# Matching a required mean nearest-neighbour distance of BeGa2O4 (P2_1/m) through the share of Ga replaced by Al

The question was at which share of Ga replaced by Al BeGa2O4 (P2_1/m) would have a mean nearest-neighbour distance of 1.7399 Å, to within 0.0020 Å. Calculations with MACE-MPA-0 in MACE were used to answer it. We were able to run the calculations at 0, 25, 50, 75 and 100 % and at no other settings.

The search began at 100 %, with a result of 1.7192 Å.

With the first result too low at the outermost setting, only one direction was left to search. I then ran 75 %, and it gave 1.7239 Å.

The change went the right way but fell short of the target, so I went further, to 50 %. It gave 1.7286 Å.

The direction was right but the step was too small. A run further on, at 0 %, gave 1.7494 Å.

A linear estimate from the last two runs put the target at about 23 %. The closest setting available was 25 %, and the run there gave 1.7389 Å.

As this was close enough to 1.7399 Å, the search was finished.